Finding the share of P replaced by As that gives GaIn3P4 (Amm2) a chosen lattice parameter a

Our task is to find the share of P replaced by As at which GaIn3P4 (Amm2) has a lattice parameter a of 4.227 Å, within 0.008 Å. Calculations with PBEsol, run in the unnamed code, will answer it. Only the settings 0, 25, 50, 75 and 100 % are open to calculation, and no values in between can be tried.

We begin at 75 % and obtain 4.180 Å.
Too low, then. One point says nothing about direction, so we add a run at 50 % and obtain 4.157 Å.
Wrong direction, then. At 100 %, on the other side, the result is 4.226 Å.
This is within the tolerance, and the search ends here after three runs.